Required pressure for a given lattice parameter c of BaAl2SnO6 (P4/mmm)

The question is at which pressure the lattice parameter c of BaAl2SnO6 (P4/mmm) reaches 7.3363 Å, within 0.0080 Å. I answer it with BEEF-vdW calculations in VASP. The settings open to me are 0, 4, 8 and 12 GPa. Nothing in between can be run.

A first calculation at 0 GPa yields 7.5007 Å. It is known that pressure usually shortens the lattice parameters. The value I have is too high, so I stepped to 4 GPa on the appropriate side and obtained 7.4389 Å. The straight line through the last two results meets the target at about 10.6 GPa. At 12 GPa, the closest setting, the result is 7.3373 Å. That is within tolerance, so I stopped there.